Which of 8 crystals of space group I-4m2 has a density of 5.56 g/cm³, within 0.04 g/cm³? Candidates were calculated one at a time using PET-OMat-S+D3(BJ) in UPET. The mean atomic mass was known for each candidate in advance:

| candidate | mean atomic mass (u) |
|---|---|
| Cd2HgS3 | 86.93 |
| GaIn2P3 | 65.38 |
| MgZn2Te2Se | 81.54 |
| ZnCd6S7 | 68.88 |
| NbAlO4 | 30.65 |
| YSc2InN4 | 43.71 |
| YSc2AlN4 | 32.73 |
| LaAlSe3 | 80.56 |

Earlier results for crystals of space group I-4m2 showed that those with a higher mean atomic mass mostly had a higher density. This trend was used to choose the next candidate.

1. LaAlSe3 was calculated first. Its density came out at 4.59 g/cm³.
2. With the result too low, the search moved to a higher mean atomic mass: Cd2HgS3 (86.93 u), which gave 5.67 g/cm³.
3. A linear estimate from the last two results placed the target near a mean atomic mass of 86.28 u. The closest remaining candidate, MgZn2Te2Se at 81.54 u, returned 4.88 g/cm³.

The search ended without a match. Based on the results so far and the rule that guided the search, the wanted crystal was expected to have a mean atomic mass between 81.54 u and 86.93 u, but none of the untried candidates fell in that range. The closest result was that of Cd2HgS3, at 5.67 g/cm³.